This search targets a volume per atom of 10.69 Å³ (within 0.02 Å³) for HfTi2N3 (I4/mmm), varying the biaxial strain in the (001) plane. All runs use PBE in Quantum ESPRESSO 7.5. Runs can be performed at 0, +0.75, +1.5 and +2.25 %, but not at any intermediate setting.

A first run at 0 % gives 10.45 Å³.

Because stretching a crystal usually gives it more volume, a value that is too low points toward +1.5 %. That run gives 10.70 Å³.

The result falls within the tolerance, and no further runs are needed.